Which of 12 crystals that contain cadmium has a band gap of 1.329 eV, within 0.200 eV? We calculate band gap for one candidate at a time, at the HSEsol level with VASP 6.6.1. Geometry relaxation had been carried out with PBEsol before these calculations. For every candidate, mean atomic mass is known in advance:

| candidate | mean atomic mass (u) |
|---|---|
| Cd6Te5Se (Cm) | 116 |
| MgCd3Sn2O6 (P3m1) | 58 |
| KCdF3 (cubic perovskite) | 42 |
| ZnCdTe2 (R3m) | 108 |
| MgCdC2O6 (R-3) | 26 |
| Tl2CdTe4 (I-4) | 147 |
| MgZn3Cd2O6 (P31m) | 45 |
| MgCdSeS (P3m1) | 62 |
| Cd4AsPCl2 (P1) | 78 |
| MgZn2Cd3Te6 (P3m1) | 105 |
| ZnCd3Te4 (Cm) | 114 |
| CdTe (zinc blende) | 120 |

Earlier results for crystals that contain cadmium indicate that those with a higher mean atomic mass mostly have a smaller band gap, which is used to guide the search.

We begin with ZnCdTe2, obtaining 1.533 eV. Next is ZnCd3Te4, whose mean atomic mass of 114 u is higher. Its result is 1.567 eV. For ZnCd3Te4, the value departs from the target despite the guidance from mean atomic mass. Other factors evidently matter, and the search goes on. Since the value is too high, CdTe is tried next, having a higher mean atomic mass of 120 u. It yields 1.434 eV. This identifies the crystal sought, which concludes the search.